Using PBE+D3(BJ) in the unnamed plane-wave code, we determined the number of layers required for the minimum direct gap of ZrHf2Se6 (P-31m) to equal 1.085 eV within 0.010 eV. Runs are available at 1, 2, 3 and 4 layers and at no other settings.

The search started at 3 layers, where the value obtained was 1.119 eV. As this exceeds the target and the direction of change was not yet known, we performed a further calculation at 2 layers, which yielded 1.198 eV. The last step moved in the wrong direction, so the next calculation was made on the other side, at 4 layers. It gave 1.080 eV. The result is within the tolerance, and no further runs were needed. In total the search took three runs.